Screening crystals that contain fluorine for a target volume per atom

Calculations with PBE in VASP 6.6.1 were made one candidate at a time to find which of 11 crystals that contain fluorine had a volume per atom of 11.376 Å³, with a tolerance of 0.500 Å³. The values of the mean atomic mass, known in advance for each candidate, are collected below.

| candidate | mean atomic mass (u) |
|---|---|
| Cs2AuF4 (I4/mmm) | 77.0 |
| HfGaN2F (P-6m2) | 59.0 |
| SbF3 (ReO3 type) | 44.7 |
| MgAl2N2F2 (F-43m) | 20.6 |
| TlHF2 (P4/mmm) | 60.8 |
| LiCrF4 (I4_1/amd) | 22.5 |
| Li2Cu3F6 (C2/m) | 29.0 |
| Na2VF6 (P-31m) | 23.4 |
| SrCa2F6 (Immm) | 31.3 |
| BaCdSbF (P4/nmm) | 97.6 |
| Li3VF6 (R-3) | 18.6 |

Among crystals that contain fluorine, a higher mean atomic mass had mostly gone with a larger volume per atom in earlier results. The choice of candidates followed this trend.

1. The first crystal calculated was TlHF2. Its volume per atom came out at 18.869 Å³.
2. Too high a value led to Na2VF6, whose mean atomic mass of 23.4 u was lower. The calculation gave 13.318 Å³.
3. As the value was above the target, Li3VF6 was calculated next, having a lower mean atomic mass, 18.6 u. It gave 10.872 Å³.
4. A linear estimate from the last two results placed the target near a mean atomic mass of 19.6 u. The closest remaining candidate was MgAl2N2F2, with 20.6 u, which gave 11.318 Å³.

With this, the crystal in question had been found, and the search concluded.